We want to find the share of P replaced by As at which AlIn5P6 (Pmm2) has a band gap of 0.46 eV, allowing a tolerance of 0.03 eV. The calculations use r2SCAN in VASP. Only the settings 0, 33.3, 66.7, 83.3 and 100 % were available for the runs.

Starting at 66.7 %, we obtain 0.68 eV. The value is above the target. Since one run alone does not indicate the direction, we try 33.3 %, which gives 1.00 eV. A straight line through the last two runs reaches the target at about 90 %. The nearest available setting is 83.3 %, which gives 0.47 eV. The result is close enough to the target of 0.46 eV, and the search stops after three runs.